The question is simple: for which strain along [0001] under uniaxial stress does the band gap of Al5In3N8 (P3m1) come to 0.46 eV, within a margin of 0.02 eV? Calculations with PBE+D3 in SIESTA 5.4.2 supply the answer. Before any of these values were calculated, the structures were relaxed using PBEsol. Only certain settings are open to the calculations here, namely 0, +1.5, +3 and +4.5 %.

A first calculation at 0 % comes out at 0.56 eV. The search began at an extreme setting, and the result came out too high. That leaves settings on one side only. Trying +3 % next gives 0.34 eV. A linear estimate from the last two runs points to roughly +1.4 %, so the next run is at +1.5 %, the nearest available, giving 0.46 eV. Close enough to the target of 0.46 eV, that result ends the search.